The question here is which strain along [100] under uniaxial stress gives GeSnO4 (Cmmm) a band gap of 0.81 eV, within 0.01 eV. It is answered by a series of PW91 calculations in FLEUR. The crystal structures were relaxed beforehand with a different method, PBEsol. Calculations are available only at the settings 0, +1.5, +3 and +4.5 %.

The first run, at 0 %, gives 0.99 eV. First run: extreme setting, value too high. Only the settings on one side remain, so +3 % comes next. Result: 0.81 eV. This meets the target of 0.81 eV within the tolerance, and the search concludes after two runs.